Calculations with Tersoff in LAMMPS 22 Jul 2025 were run to find the share of Ge replaced by Si that brought the density of Ge (diamond) to 4.668 g/cm³ within 0.200 g/cm³. The available runs covered 0, 25, 62.5, 87.5 and 100 %, and nothing in between or beyond.

Run one was done at 87.5 % and gave 2.748 g/cm³. This was too low. With only one run, the direction was not yet known, so a second run was made at 62.5 %. It gave 3.550 g/cm³. The last two runs, joined by a straight line, indicated about 28 %. At 25 %, the closest available, the result was 4.655 g/cm³. The target of 4.668 g/cm³ was met at 25 %, with 4.655 g/cm³, after three runs.